Among 14 crystals that contain lithium, we looked for a crystal with a formation energy of −1.1395 eV/atom, within 0.0700 eV/atom. Each candidate was calculated separately with PBE in SIESTA.

Before the search began, we collected the mean nearest-neighbour distance of each candidate from earlier calculations, as shown in the table.

| candidate | mean nearest-neighbour distance (Å) |
|---|---|
| K2LiScCl6 (Fm-3m) | 2.711 |
| Cs2NaLiH4O4 (Cm) | 1.485 |
| Li5As (R32) | 2.778 |
| Li4AsF (R-3m) | 2.192 |
| Li7Mg (Im-3m) | 2.963 |
| LiScBr2N2 (P2_1/c) | 2.037 |
| Li2ZnAl (F-43m) | 2.690 |
| Li4Cd2SnPb (R-3m) | 2.901 |
| LiMgPt4 (P-6) | 2.757 |
| LiAl2Ir (Heusler) | 2.621 |
| Li2Cd4NiPt (R-3m) | 2.728 |
| LiFe6P4 (P-6m2) | 2.293 |
| LiCl (rock salt) | 2.588 |
| LiTaS2 (P6_3/mmc) | 2.328 |

Previous results for crystals that contain lithium pointed to a higher formation energy in those with a larger mean nearest-neighbour distance, and this served as the guide for the search.

First, Li5As was calculated, giving a formation energy of −0.3314 eV/atom. With the result too high, we chose LiFe6P4, whose mean nearest-neighbour distance of 2.293 Å was smaller. Its calculation gave −0.4865 eV/atom. Since the value was too high, the next candidate had a smaller mean nearest-neighbour distance. This was LiScBr2N2, with a mean nearest-neighbour distance of 2.037 Å, and it gave −1.1067 eV/atom. That result matched −1.1395 eV/atom within the tolerance, so the search stopped after three runs.